## Volume per atom across crystals that contain hafnium

There are 12 crystals that contain hafnium to choose from. We want one whose volume per atom is 25.0 Å³, to within 0.3 Å³. The volume per atom is calculated for each candidate in turn, with the unnamed plane-wave code at the HSE06 level. The table below gives the known mean atomic mass of each candidate.

\begin{tabular}{lr}
\hline
candidate & mean atomic mass (u) \\
\hline
Hf3NbN4 (Pmmm) & 86 \\
HfO2 (P2\_1/c) & 70 \\
La2MgHfO6 (R-3) & 58 \\
HfPb2 (Cmcm) & 198 \\
CaHfN2 (R-3m) & 62 \\
HfTiO4 (I4\_1md) & 48 \\
Hf2Co4SiGe3 (Amm2) & 84 \\
HfTi2NiSi4 (Pm) & 56 \\
ZrHfN2 (R-3m) & 74 \\
Hf2Co (I4/mcm) & 139 \\
HfTi2VN4 (Pmm2) & 48 \\
MgHfO3 (R-3) & 50 \\
\hline
\end{tabular}

Earlier results for crystals that contain hafnium show a trend. Those with a higher mean atomic mass mostly have a larger volume per atom. We use this to guide the choice.

1. The search begins with ZrHfN2, which gives 11.7 Å³.
2. The value falls short. HfPb2 has a higher mean atomic mass, namely 198 u. We calculate it and get 25.0 Å³.

This crystal meets the target of 25.0 Å³ within the tolerance. We stop here, after two runs.